Searching among crystals of space group P-3m1 for a wanted longitudinal speed of sound

Calculations with PBEsol in Quantum ESPRESSO are used to identify which of 12 crystals of space group P-3m1 reaches a longitudinal speed of sound of 4.6 km/s, within 0.2 km/s, by taking the candidates one at a time. Before the search begins, it helps to recall the mean nearest-neighbour distance of each candidate, which earlier calculations have already provided. These values are given in the following table.

```
candidate,mean nearest-neighbour distance (Å)
Sc2AlNi3,2.579
Sc3Rh2Ru,2.741
Y2AlN3,2.281
SrIn2H2,2.064
SrZn2N2,2.214
Sc3AuRh2,2.757
Ba2SrHg3,3.452
Hf2TaC2N,2.250
KTlI2,3.471
Al3NiCu2,2.500
Al3CoRh2,2.506
CuAgSn2,2.666
```

The choice of candidates is guided by what earlier results show for crystals of space group P-3m1, namely that those with a larger mean nearest-neighbour distance mostly have a lower longitudinal speed of sound.

Our first calculation is for Hf2TaC2N, and it returns a longitudinal speed of sound of 6.4 km/s. Being above the target, the result points toward a larger mean nearest-neighbour distance, so we calculate Sc3Rh2Ru (2.741 Å) and find 5.7 km/s. Since the value lies above the target, we turn to a crystal with a larger mean nearest-neighbour distance, namely Sc3AuRh2 with 2.757 Å, and obtain 4.7 km/s. The calculation for Sc3AuRh2 gives 4.7 km/s, which meets the target of 4.6 km/s. In total, three runs were needed.